For Cs2SnCl6 (Fm-3m), we look for the thickness of a film with (110) faces at which the band gap comes to 4.066 eV, allowing 0.010 eV either way. We use HSE06@PBE in GPAW for each calculation. Keep in mind that the structures were first relaxed with r2SCAN, and only then were the values calculated with another method. For this question, the runs are limited to 3.7, 7.3, 11 and 14.6 Å. Other settings cannot be computed here.

The first run, at 14.6 Å, gives 4.034 eV. Here is what we know so far: the first run used the end of the range, and its value is too low. The remaining settings all lie on one side of it. Trying 7.3 Å next, we get 4.325 eV.

The target is somewhere between the results at 7.3 Å and 14.6 Å. A run at 11 Å, between them, gives 4.069 eV. That is close enough to the target of 4.066 eV, so the search stops here after three runs.

For an overview, the following table collects all the runs in the order they were carried out.

| thickness (Å) | band gap (eV) |
|---|---|
| 14.6 | 4.034 |
| 7.3 | 4.325 |
| 11 | 4.069 |